**Tuning InCuO2 (R-3m) to a chosen density by varying the biaxial strain in the (10-10) plane**

Using VASP with PBE, we search for the biaxial strain in the (10-10) plane at which InCuO2 (R-3m) has a density of 6.014 g/cm³, to within 0.010 g/cm³. Runs can be done at -1.6, -0.8, 0, +0.8 and +1.6 %, but not at any setting in between or beyond.

The first run, at 0 %, gives 6.117 g/cm³.

The current result is too high. Given that stretching a crystal usually lowers its density, the setting +0.8 % is the sensible next step, and it yields 6.068 g/cm³.

A linear estimate from the last two runs points to about +1.68 %. We use +1.6 %, the nearest setting we can run, and obtain 6.018 g/cm³.

This result is close enough, so no further runs are needed.